For Ti (hcp), the thickness of a film with (0001) faces that gives a density of states near the Fermi level of 1.33 states/eV per atom, within 0.01 states/eV per atom, is sought here with LDA in Quantum ESPRESSO. Calculations can be carried out only at the following settings: 6.8, 11.3, 15.8 and 20.4 Å.

Starting at 6.8 Å, the result is 1.95 states/eV per atom.
With the first run at the end of the available range and its result too high, all remaining candidates lie on one side. 15.8 Å is tried next and gives 1.33 states/eV per atom.
That result lies within the tolerance, so the search stops here after two runs.